At which share of Se replaced by Te does the band gap of Ge4Se3S (Pm) reach 0.717 eV, within 0.006 eV? Calculations with rVV10 in VASP answer this. Results can be obtained at 0, 33.3, 66.7 and 100 % only.

The search begins at 66.7 %, which gives 0.703 eV.

This is below the target. To learn which way to go, a second run is made at 33.3 %. It gives 0.718 eV. This lies within the tolerance. The search ends after two runs.